This search covers 9 films with (110) faces. The goal is an ionisation energy of 6.3 eV within 0.2 eV, and we calculate candidates one at a time using HSE06 in VASP 6.6.1. We took structures that had already been relaxed with PBE. The table below lists the band gap for each candidate, taken from earlier calculations.

| candidate | crystal structure | film | band gap (eV) |
|---|---|---|---|
| CdTe(110) | zinc blende | 11.7 Å | 2.0 |
| GeSnO4(110) | I4_1md | 4.7 Å | 3.5 |
| SiCO4(110) | C222_1 | 13.5 Å | 5.1 |
| MgSnAs2(110) | I-42d | 8.7 Å | 1.5 |
| SiC(110) | zinc blende | 9.3 Å, H-capped | 3.0 |
| HfC(110) | zinc blende | 10.7 Å | 0.8 |
| MgCO3(110) | Pnma | 9.4 Å | 5.9 |
| MgTe(110) | zinc blende | 11.5 Å | 3.2 |
| BiVO4(110) | I4_1/amd | 5.2 Å | 4.7 |

In earlier results for films with (110) faces, the ones whose band gap is larger mostly have an ionisation energy that is higher, so the band gap is a useful guide here.

1. To start, we calculate SiC(110) and get 5.7 eV.
2. Too low a value calls for a larger band gap. The candidate GeSnO4(110), with 3.5 eV, is calculated next and gives 9.4 eV.
3. Drawing a straight line through the last two points, the target should sit at a band gap near 3.1 eV. The closest remaining candidate is MgTe(110) at 3.2 eV, which gives 6.4 eV.

That fits the target of 6.3 eV, so this crystal is the answer.